## Which of the crystals of three elements has the wanted effective electron mass

Which of 8 crystals of three elements has an effective electron mass of 0.649 mₑ, to within 0.007 mₑ? The effective electron mass is calculated with revPBE+D3(BJ) in SIESTA, one candidate at a time. Relaxation of the structures was done first, with PBEsol.

Each candidate has a known band gap from earlier calculations. They are as follows.

| candidate | band gap (eV) |
|---|---|
| MgGeO3 (C2/m) | 2.94 |
| Si3PbC4 (Amm2) | 0.58 |
| SiGeO4 (P2_1) | 4.29 |
| InAlN2 (R3m) | 1.02 |
| Mg4ZnO5 (I4/mmm) | 3.01 |
| Al4SbAs3 (P-43m) | 0.82 |
| Ge3CO8 (Cmmm) | 0.68 |
| Al4Sb3As (P-43m) | 0.93 |

Earlier results suggest a rule for crystals of three elements. Those with a larger band gap mostly show a larger effective electron mass, and the next candidate is picked accordingly. The first candidate is Ge3CO8, with an effective electron mass of 0.238 mₑ. Since the value is too low, SiGeO4 is chosen for its larger band gap of 4.29 eV. Its result is 0.645 mₑ. That result meets the target of 0.649 mₑ, and the search stops after two runs.